Finding the share of Se replaced by Te that gives Zn3HgSe4 (Cm) a chosen lattice parameter a

Which share of Se replaced by Te gives Zn3HgSe4 (Cm) a lattice parameter a of 16.2349 Å? We accept any result within 0.0500 Å. To find out, we run PBEsol calculations in VASP. Only the following settings can be chosen for a run: 0, 25, 50, 75 and 100 %.

Our starting point is 25 %. There the calculation gives 15.3315 Å. We are too low. A single run cannot show the right direction. The second run, at 50 %, gives 15.6573 Å. A linear estimate from the last two runs points to about 94 %. We cannot use that exact value. The closest setting is 100 %, and it gives 16.2071 Å. The result is close enough to the target of 16.2349 Å. We can stop the search now.

Every run we made so far appears in the table below. The runs are listed from first to last.

```
share replaced (%)    a (Å)
25                  15.3315
50                  15.6573
100                 16.2071
```